Locating the wanted maximum instantaneous d-shell moment among crystals of three elements

Among 9 crystals of three elements, the workflow seeks one with a maximum instantaneous d-shell moment within 0.060 μB of 3.212 μB, calculating the maximum instantaneous d-shell moment with PBEsol+DMFT in w2dynamics 1.1.5 on the bands of Quantum ESPRESSO 7.5 for one candidate at a time. All calculations use structures relaxed earlier with PBEsol. The calculations assume a paramagnet at 600 K. The maximum lasting d-shell moment of every candidate is known from earlier calculations and is listed below.

```
candidate	structure	max. lasting moment of a d shell (μB)
Ni2Pt12Ru	I4/m	0.38
FeRh2Te4	P-1	1.19
CoNiPd4	P4/nmm	1.89
CaMn2As2	P-3m1	2.89
Hf5NbC3	P31m	0.10
Fe4SeS5	C2	0.25
FeRh2Se4	P-1	1.34
Cr2Pd5Pt	I4/mmm	3.95
LaCo2Ge2	I4/mmm	0.27
```

For crystals of three elements, the maximum instantaneous d-shell moment is mostly larger where the maximum lasting d-shell moment is larger, according to earlier results. The next candidate is chosen on this basis. The search starts with CoNiPd4, whose maximum instantaneous d-shell moment comes out as 2.021 μB. Since the value is too low, the next candidate is Cr2Pd5Pt, whose maximum lasting d-shell moment is larger (3.95 μB). Result: 4.106 μB. A straight line through the last two results puts the target at a maximum lasting d-shell moment of about 3.07 μB. Of the remaining candidates, CaMn2As2 comes nearest (2.89 μB) and gives 3.214 μB. This crystal is the one sought, and the search ends.